Search over strain along [0001] under uniaxial stress for Si3N4 (P6_3/m). Target volume per atom: 10.51 Å³ within 0.01 Å³. Each run is a SevenNet-l3i5 calculation in SevenNet. The choice is limited to -1.6, -0.8, 0, +0.8 and +1.6 %. Runs at other settings are not possible.

At 0 %, the first calculation gives 10.61 Å³. Stretching a crystal usually gives it more volume. The value so far is too high. So -1.6 % is tried next. It gives 10.51 Å³. Done. -1.6 %, with 10.51 Å³. Total: two runs.